Using PBEsol in GPAW 26.7.0, we looked for the biaxial strain in the (11-20) plane at which the volume per atom of Si5Ge6C (P3m1) equals 19.43 Å³ to within 0.03 Å³. Runs are only possible at the following settings: -2.4, -1.6, -0.8 and 0 %.

Starting from −0.8 %, the result is 19.65 Å³. Our current value is too high. Physics points the way here: stretching a crystal usually gives it more volume. Following that, we moved to −2.4 % and obtained 19.23 Å³. From a straight line through the previous two points, the target should lie at roughly −1.64 %. Running at the nearest setting, −1.6 %, gives 19.44 Å³. The result is within the tolerance, which completes the search after three runs.